Search over strain along [100] under uniaxial stress for a target uniaxial stress in SiSn (Imm2)

Goal: a uniaxial stress of -1.7 GPa (within 0.2 GPa) for SiSn (Imm2), reached by changing the strain along [100] under uniaxial stress. Calculations were done with PBEsol in SIESTA. Only the settings -2, -1, +1 and +2 % were available for the runs.

The first run, at -1 %, gave -1.0 GPa.

Because more stretching needs more tensile stress and the last result was too high, the next setting followed directly: -2 %. Its run gave -2.1 GPa.

We found no setting that hit -1.7 GPa within the tolerance. The neighbouring settings -2 % and -1 % fell on either side of it, and the closer result came from -2 %, at -2.1 GPa. A straight line through both results crossed the target near -1.6 %.